Runs with r2SCAN in VASP 6.6.1 determine at which biaxial strain in the (001) plane the volume per atom of PdPt3SiGe3 (Pm) comes to 15.829 Å³, within 0.010 Å³. Results can be obtained for -1.5, -1, -0.5 and 0 %, but not for intermediate or other settings.

A first run at 0 % gives 16.046 Å³. Because stretching a crystal usually gives it more volume, a value that is too high points to the next setting, -0.5 %. It gives 15.975 Å³.

Fitting a straight line to the last two runs puts the target near -1.53 %. At -1.5 %, the nearest available setting, the result is 15.835 Å³. This satisfies the target within tolerance, and the search ends.